The task is to set the share of Y replaced by Sc so that the mean nearest-neighbour distance of YCu (CsCl type) is 2.831 Å, give or take 0.009 Å. We use PBEsol calculations in the unnamed code. The runs are limited to 0, 25, 50, 75 and 100 %.

We begin with a run at 50 %. It gives 2.876 Å. This is too high. One run does not show which way to go. So we make a second run at 0 %. It gives 2.965 Å. A linear estimate from the last two runs gives about 75 %. The closest setting we have is 75 %. The run there gives 2.829 Å. That is close enough to the target of 2.831 Å. The search stops here.